Using PBEsol in the unnamed plane-wave code, we calculated the work function of one candidate at a time, looking among 13 films with (101) faces that contain copper for a value of 3.7 eV within 0.1 eV.

From earlier calculations, the mean nearest-neighbour distance was available for all candidates, as shown here.

<table>
<tr><th>candidate</th><th>crystal structure</th><th>film</th><th>mean nearest-neighbour distance (Å)</th></tr>
<tr><td>CoCuSn4(101)</td><td>P4/mmm</td><td>10.8 Å</td><td>2.641</td></tr>
<tr><td>Al4Ni5Cu(101)</td><td>P4/mmm</td><td>11.3 Å</td><td>2.418</td></tr>
<tr><td>Cu2Ag3(101)</td><td>P4/nmm</td><td>11.2 Å</td><td>2.619</td></tr>
<tr><td>Ba2LuCu3O6(101)</td><td>P4/mmm</td><td>3.6 Å</td><td>1.987</td></tr>
<tr><td>Th2Cu(101)</td><td>I4/mcm</td><td>11.1 Å</td><td>2.876</td></tr>
<tr><td>Th4ZnCu(101)</td><td>–</td><td>9 Å, Zn at the surface</td><td>2.946</td></tr>
<tr><td>V4Al2Fe5Cu(101)</td><td>–</td><td>11 Å, Cu at the surface</td><td>2.409</td></tr>
<tr><td>Cu2PS4(101)</td><td>I-42m</td><td>13.8 Å</td><td>2.103</td></tr>
<tr><td>ScCuSb(101)</td><td>–</td><td>7 Å, Cu at the surface</td><td>2.599</td></tr>
<tr><td>Al9Co8CuRu2(101)</td><td>–</td><td>11 Å, Cu at the surface</td><td>2.428</td></tr>
<tr><td>Al3CuRu2(101)</td><td>P4/mmm</td><td>11.4 Å</td><td>2.496</td></tr>
<tr><td>Th4CuAu(101)</td><td>–</td><td>9 Å, Au at the surface</td><td>2.945</td></tr>
<tr><td>Th4CuAg(101)</td><td>–</td><td>9 Å, Ag at the surface</td><td>2.943</td></tr>
</table>

Among films with (101) faces that contain copper, earlier results showed that the work function was mostly smaller where the mean nearest-neighbour distance was larger. The search followed this trend.

The first candidate was Al9Co8CuRu2(101), whose work function came out as 4.5 eV.

The last value exceeded the target, so Th2Cu(101), with its larger mean nearest-neighbour distance of 2.876 Å, was calculated next, giving 3.3 eV.

According to a straight line through the two latest points, the target corresponded to a mean nearest-neighbour distance near 2.727 Å. We chose CoCuSn4(101), whose mean nearest-neighbour distance of 2.641 Å came closest, and obtained 4.3 eV.

After three runs, the search was stopped. The results gathered and the guiding rule placed the mean nearest-neighbour distance of the wanted crystal between 2.641 Å and 2.876 Å, but no remaining candidate had a value there. Of the crystals computed, Th2Cu(101) came closest, with 3.3 eV.